SrHf2PbO6 (Pmm2): volume per atom against biaxial strain in the (001) plane

The goal is a volume per atom of 14.87 Å³ for SrHf2PbO6 (Pmm2), within 0.07 Å³. The setting varied is the biaxial strain in the (001) plane. Calculations use PBE in VASP 6.6.1. Only the settings -3, -1.5, 0, +1.5 and +3 % are available for runs.

Run one uses 0 %. It yields 14.38 Å³. The value so far is too low. Since stretching a crystal usually gives it more volume, the next setting is taken from the side this points to. That setting is +1.5 %. It gives 14.67 Å³.

Fitting a straight line to the last two runs gives an estimate of +2.5 %. The run is made at +3 %, the nearest available setting. The result is 15.00 Å³. The results for the neighbouring settings +1.5 % and +3 % enclose the target of 14.87 Å³. Both lie outside the tolerance. The workflow reports +3 % as the closest, with 15.00 Å³. A straight line through the two results crosses the target at about +2.4 %.